This search runs through 11 films that contain calcium one at a time, calculating the surface energy with PBE in GPAW 26.7.0, until one gives 0.507 J/m² within 0.030 J/m².

From earlier calculations, the mean nearest-neighbour distance is known for each candidate. The values are:

```
candidate        crystal structure    film  mean nearest-neighbour distance (Å)
Ca2TeSe(11-20)                R-3m   4.4 Å                                2.846
CaCl2(110)                fluorite   9.4 Å                                2.763
CaCd2P2(11-20)               P-3m1   6.5 Å                                2.669
CaCo2P2(100)                I4/mmm   3.9 Å                                2.227
Ca2ZnPt(010)                  Amm2   6.3 Å                                2.756
Sr3Ca(111)              Cu3Au type  13.6 Å                                4.061
BaCaF4(11-20)                 R-3m   6.3 Å                                2.393
CaCuP(11-20)              P6_3/mmc   6.1 Å                                2.473
CaBe2Ge2(100)               P4/nmm  10.1 Å                                2.476
Ca2N(11-20)                   R-3m   3.6 Å                                2.203
CaZn2As2(11-20)              P-3m1   6.3 Å                                2.590
```

Previous results on films that contain calcium indicate that the surface energy is mostly lower when the mean nearest-neighbour distance is larger. This trend directs the search.

The first candidate is Ca2ZnPt(010). Its surface energy comes out as 0.737 J/m².

The result exceeds the target. Next comes Ca2TeSe(11-20), whose mean nearest-neighbour distance is larger at 2.846 Å. Result: 0.520 J/m².

This matches 0.507 J/m² within the tolerance. The search ends here.